**Search over biaxial strain in its plane for a target mean nearest-neighbour distance of V3GeSe8 (single layer)**

The aim was to find the biaxial strain in its plane at which the mean nearest-neighbour distance of V3GeSe8 (single layer) reached 2.523 Å, within 0.002 Å. This was answered with PET-OMat-S calculations in UPET. Runs were possible only at the following settings: 0, +1.2, +2.4 and +4.8 %.

A first run at 0 % gave 2.514 Å. The next setting, +2.4 %, was chosen on the side indicated by the fact that stretching a crystal usually moves its atoms apart, as the value so far was too low. It gave 2.530 Å.

The last two runs, joined by a straight line, met the target near +1.4 %. The next run used +1.2 %, as near as was available, and gave 2.522 Å. This was close enough to 2.523 Å, and the search was closed after three runs.